Sr2ZrNbO6 (P4/mmm): reaching a target lattice parameter a by varying the pressure

For Sr2ZrNbO6 (P4/mmm), the pressure is changed until the lattice parameter a comes to 4.0436 Å, within 0.0050 Å. Method: AM05. Program: SIESTA 5.4.2. Runs are available only at 0, 5, 10 and 15 GPa.

The search starts at 0 GPa. The result is 4.0820 Å.

So far the value is too high. The search moves to 10 GPa because pressure usually shortens the lattice parameters. Result: 4.0129 Å.

A linear estimate from the last two runs puts the target at about 5.6 GPa. The next run is at 5 GPa, the nearest setting. Result: 4.0455 Å.

That is close enough to 4.0436 Å. Search done after three runs.